Locating a required volume per atom among crystals of space group P6/mmm

With SCAN in VASP 6.6.1, 12 crystals of space group P6/mmm are calculated one at a time until a volume per atom within 0.80 Å³ of 14.32 Å³ is found. Already available for all candidates is the mean atomic mass, tabulated below.

```
candidate  mean atomic mass (u)
Ta                        180.9
WSe3                      105.2
TaP2                       81.0
ZrB2                       37.6
CdCu5                      71.7
HfB2                       66.7
TaB2                       67.5
WO3                        58.0
Zr                         91.2
SrGa2Pt3                  135.4
SnSb                      120.2
ScC2                       23.0
```

Earlier work on crystals of space group P6/mmm shows that a higher mean atomic mass is mostly found together with a larger volume per atom, and this is used to direct the search.

The first candidate is Zr, and its volume per atom comes out at 22.97 Å³.

The result exceeds the target. The next candidate therefore has a lower mean atomic mass: ZrB2 (37.6 u), which gives 10.24 Å³.

On a linear estimate the target corresponds to a mean atomic mass of about 54.8 u. Among those left, WO3 lies closest with 58.0 u. Its result is 14.95 Å³.

The crystal sought has thus been found, and the search is complete.